# Required biaxial strain in the (001) plane for a target density in YSc2InN4 (P4mm)

We need the biaxial strain in the (001) plane that brings the density of YSc2InN4 (P4mm) to 5.92 g/cm³, within 0.01 g/cm³. Runs are made with PBEsol in Quantum ESPRESSO. We can run at -2.25, -1.5, -0.75 and 0 % and at no other setting.

At −1.5 %, the first calculation gives 5.96 g/cm³.

Current result: too high. From physics, stretching a crystal usually lowers its density. So the search moves to 0 %. Result: 5.87 g/cm³.

A straight line through the last two runs reaches the target at about −0.83 %. The nearest available setting is −0.75 %. It gives 5.92 g/cm³.

This falls within the tolerance, and the search is done.